Determination of the strain along [1-100] under uniaxial stress at which Zr2Hf3N5 (R-3m) attains a prescribed transverse strain

The task is to find the strain along [1-100] under uniaxial stress at which the transverse strain of Zr2Hf3N5 (R-3m) reaches −0.31 %, within 0.06 %. This is answered by calculations with PBEsol in VASP 6.6.1. Only the settings -2, -1, +1 and +2 % are available for the runs.

A first run is made at −1 %. It gives 0.30 %. It is known that a crystal that is stretched in one direction usually shrinks across it. As the value so far is too high, the next setting lies on the side this indicates, and the run at +2 % gives −0.55 %. Taking the last two runs and assuming a straight line, the target is expected near +1.2 %. The nearest possible setting is +1 %, and it gives −0.28 %. The result agrees with the target of −0.31 % within the tolerance, so the search is complete after three runs.